The question is at which share of Ga replaced by Sc the lattice parameter c of Ga3InO6 (R3) reaches 14.232 Å, within 0.030 Å. This can be answered with calculations using MACE-MPA-0 in MACE 0.3.16. Only the following settings can be run: 0, 33.3, 66.7 and 100 %.

The first run, at 0 %, gives 13.866 Å. The first run used a setting at one end of the range, and its value came out too low. That leaves only the settings on one side, so the next run uses 66.7 %. It gives 14.358 Å. The results at 0 % and 66.7 % bracket the target. A run at 33.3 %, in between, gives 14.217 Å. That is within tolerance of the target, so the search stops here.